Which biaxial strain in the (010) plane gives Fe3CoB2 (Fmm2) a net spin moment per atom of 0.88 μB, within 0.01 μB? Each run is an LDA calculation in the unnamed plane-wave code. Only the settings -1.6, -0.8, 0, +0.8 and +1.6 % are open for runs.

Starting at 0 %, the result is 0.86 μB.

Below target. To find the direction, a second run at +0.8 %: 0.88 μB. This is within the tolerance, so the search ends.